## Mean nearest-neighbour distance of NiAgAsCl (R3m) as a function of pressure

At which pressure does the mean nearest-neighbour distance of NiAgAsCl (R3m) come to 2.3777 Å, within 0.0050 Å? Runs with PBEsol in Quantum ESPRESSO were made to find out. Runs were possible only at the following settings: 0, 5, 10 and 20 GPa.

A first run at 0 GPa gave 2.3933 Å.

The value so far was too high. Since pressure usually brings the atoms closer together, the next run used 10 GPa, which gave 2.3458 Å.

The last two runs, joined by a straight line, met the target near 3.3 GPa. The next run used 5 GPa, as near as was available, and gave 2.3658 Å.

Between the neighbouring settings 0 GPa and 5 GPa the result passed through 2.3777 Å, but no available setting came within the tolerance. The closest result, 2.3658 Å, came from 5 GPa. A linear estimate put the crossing at about 2.8 GPa.

The runs were made in the following order.

| pressure (GPa) | mean nearest-neighbour distance (Å) |
|---|---|
| 0 | 2.3933 |
| 10 | 2.3458 |
| 5 | 2.3658 |